### Reaching a target mean nearest-neighbour distance in W5Si2Ge (Ima2) by varying the biaxial strain in the (100) plane

The aim is to find the biaxial strain in the (100) plane at which the mean nearest-neighbour distance of W5Si2Ge (Ima2) reaches 2.535 Å, within 0.003 Å. Calculations with PET-MAD-S 1.6 in UPET are used to answer this. Runs can be performed at -1.2, 0, +1.2 and +2.4 %, and at no settings in between.

A first calculation at -1.2 % returns 2.502 Å.

At this point the result is too low. It is known that stretching a crystal usually moves its atoms apart. This points the search toward 0 %, where the value is 2.519 Å.

A linear estimate from the last two results places the target near +1.1 %, so the next run is at +1.2 %, the closest available setting. It yields 2.536 Å.

This meets the target of 2.535 Å within the tolerance, so the search stops after three runs.

For reference, the runs described so far are listed below in the order of calculation.

| strain (%) | mean nearest-neighbour distance (Å) |
|---|---|
| -1.2 | 2.502 |
| 0 | 2.519 |
| 1.2 | 2.536 |